We searched for the pressure that brings the density of Al5In2BN8 (P3m1) to 4.605 g/cm³ within 0.007 g/cm³, using PET-MAD-S 1.6 in UPET 0.3.1. The possible settings are 0, 1.5, 3 and 4.5 GPa, and no others.

Starting at 0 GPa, we obtain 4.551 g/cm³. 1.5 GPa is run next, because the value is too low and pressure raises the density. It gives 4.588 g/cm³. Right direction, too short a step. Going on to 4.5 GPa gives 4.659 g/cm³. The target lies between the results at 1.5 GPa and 4.5 GPa, so the next run is at 3 GPa. It gives 4.624 g/cm³. No available setting reaches 4.605 g/cm³ within tolerance. It lies between the results for the neighbours 1.5 GPa and 3 GPa, of which 1.5 GPa is closer, with 4.588 g/cm³. A straight line between them gives about 2.2 GPa.